### Matching a desired defect formation energy across germanium vacancies in crystals that contain nitrogen

Which of 8 germanium vacancies in crystals that contain nitrogen has a defect formation energy of 3.437 eV, within 0.090 eV? The defect formation energy is determined for one candidate at a time with the unnamed plane-wave code using r2SCAN. Previous calculations have established the outward shift of the neighbours for each candidate, and the table that follows gathers these results.

| candidate | crystal structure | defect | mean outward shift of neighbours (Å) |
|---|---|---|---|
| SiGe4SnN8 | I-4 | Ge vacancy, cell of 27 atoms | 0.07 |
| Si2Ge3SnN8 | Pm | Ge vacancy (site 3 of 3), cell of 27 atoms | 0.05 |
| SiGe3Sn2N8 | R3m | Ge vacancy, cell of 27 atoms | 0.17 |
| LiGe2N3 | Cmc2_1 | Ge vacancy, cell of 35 atoms | 0.13 |
| Ge2SnN4 | P2_1/m | Ge vacancy (site 1 of 2), cell of 27 atoms | 0.07 |
| Ge2SiN4 | Pm | Ge vacancy (site 1 of 4), cell of 41 atoms | 0.02 |
| Hf3Ge3N8 | Imm2 | Ge vacancy (5-fold site), cell of 27 atoms | 0.56 |
| Si2GeN4 | Imma | Ge vacancy, cell of 55 atoms | 0.07 |

Earlier results for germanium vacancies in crystals that contain nitrogen point to a common trend: where the outward shift of the neighbours is larger, the defect formation energy is mostly lower. This relation guided the choice of candidates.

The first calculation, for the Ge vacancy in LiGe2N3, returns 8.750 eV.

As the result exceeds the target, the search turns to a crystal with a larger outward shift of the neighbours, namely the Ge vacancy in Hf3Ge3N8 (0.56 Å), and obtains 3.452 eV.

This crystal is therefore the one that was sought, and the search ended there.